Finding the pressure at which HfTa3O8 (R-3) reached the mean nearest-neighbour distance we wanted

We used CP2K with PBE to work out which pressure gave HfTa3O8 (R-3) a mean nearest-neighbour distance of 2.0453 Å, allowing 0.0006 Å either way. Only the settings 0, 1.5, 3 and 4.5 GPa are admissible for the calculations.

We opened with a run at 1.5 GPa. It returned 2.0411 Å.

At this point the value was too low. We knew that pressure usually brings the atoms closer together, so we moved to 0 GPa, which gave 2.0455 Å. So we had hit the target within the tolerance and stopped.